Which of 13 crystals of space group R3m reaches a density of 7.9 g/cm³, within 0.3 g/cm³? To answer this, the density is calculated with PBEsol in GPAW, one candidate after another.

The mean atomic mass of each candidate is already known and is listed in the table below.

<table>
<tr><th>candidate</th><th>mean atomic mass (u)</th></tr>
<tr><td>SiPbAs2</td><td>96.28</td></tr>
<tr><td>LiGaSe2</td><td>58.65</td></tr>
<tr><td>ZnCdSeS</td><td>72.21</td></tr>
<tr><td>YSbTeSe</td><td>104.31</td></tr>
<tr><td>LiFe6SiGe3</td><td>53.45</td></tr>
<tr><td>BaTiO3</td><td>46.64</td></tr>
<tr><td>Al2AsP</td><td>39.96</td></tr>
<tr><td>Hf2NiPtGe2</td><td>126.00</td></tr>
<tr><td>Ta2NbCo9</td><td>82.10</td></tr>
<tr><td>HfTaVC2</td><td>86.88</td></tr>
<tr><td>Ti4PdPt3SiSn3</td><td>105.61</td></tr>
<tr><td>VGe2B</td><td>51.75</td></tr>
<tr><td>SnPbAs2</td><td>118.94</td></tr>
</table>

The choice of candidates is guided by earlier results for crystals of space group R3m, in which the density is mostly higher where the mean atomic mass is higher.

The first crystal calculated is ZnCdSeS, which gives 5.1 g/cm³. Since this is too low, a crystal with a higher mean atomic mass is taken next: Ti4PdPt3SiSn3, with a mean atomic mass of 105.61 u, which gives 9.4 g/cm³. The last two results, joined by a straight line, point to a mean atomic mass of about 93.96 u. The search therefore continues with SiPbAs2, whose mean atomic mass of 96.28 u is the closest among those left, and obtains 6.0 g/cm³. From a straight line through the last two results, the target should correspond to a mean atomic mass of roughly 101.49 u, and the nearest remaining candidate, YSbTeSe with 104.31 u, gives 6.1 g/cm³. Across the four runs carried out, no crystal met the requirement. The guiding rule and the values already obtained indicate that the desired mean atomic mass should lie between 104.31 u and 105.61 u, and because none of the untried candidates falls inside these bounds, the search was brought to an end. The nearest value was found for Ti4PdPt3SiSn3, namely 9.4 g/cm³.